This part of the data set records a search for the pressure that brings the lattice parameter c of AlGa2BAs4 (Pm) to 7.726 Å, to within 0.009 Å, using calculations with PET-OMat-S in UPET. Calculations in this data set can be run only at 0, 1.5, 3 and 6 GPa, and no intermediate settings are available.

The first run, at 0 GPa, gives 7.794 Å. The value so far was too high, and since pressure usually shortens the lattice parameters, the search moved to 3 GPa, which gave 7.696 Å. According to a linear estimate based on the last two runs, the target is reached at about 2.1 GPa. The nearest available setting is 1.5 GPa, where the result is 7.742 Å. Between the neighbouring settings 1.5 GPa and 3 GPa the result passes the target of 7.726 Å, but neither of them lands within the tolerance, and no setting satisfies the search. The nearest result belongs to 1.5 GPa, with 7.742 Å. Interpolating linearly between the two gives an estimate of about 2.0 GPa.